# Volume per atom among crystals that contain tin

Using PET-OMat-S+D3(BJ) in UPET 0.3.1, the volume per atom of 15 crystals that contain tin is calculated one candidate at a time until one lies within 0.9 Å³ of 14.7 Å³.

The following table lists the mean atomic mass of each candidate, which is already available.

| candidate | mean atomic mass (u) |
|---|---|
| Zr3SnSe7S (P3m1) | 81 |
| Sn4SeS7 (P3m1) | 65 |
| MgSn3O4 (I4mm) | 56 |
| MgSn2I6 (P-31m) | 114 |
| Sn3SeS5 (Cm) | 66 |
| SnPbCl6 (R3) | 67 |
| MgSn2I3Br3 (P-31m) | 98 |
| SiGe7Sn2C10 (C2) | 45 |
| SnPbO2 (P4mm) | 89 |
| HfSnS4 (P2/m) | 71 |
| Cd2Sn2AsP3 (C2) | 79 |
| Ge3SnO8 (C2/m) | 39 |
| SnO2 (I4_1/amd) | 50 |
| ZrSn3O8 (Cm) | 48 |
| CsKSn2Cl6 (P4/mmm) | 62 |

Earlier results for crystals that contain tin show that those with a higher mean atomic mass mostly have a larger volume per atom. This trend guides the choice of candidates. The first candidate is Sn3SeS5, with a volume per atom of 23.4 Å³. This is too high, so a crystal with a lower mean atomic mass is next: SiGe7Sn2C10, with a mean atomic mass of 45 u. It gives 12.5 Å³. Below the target, the search moves to a higher mean atomic mass and takes SnO2 (50 u). This gives 14.0 Å³. The crystal matches the target value 14.7 Å³ within the tolerance, which ends the search.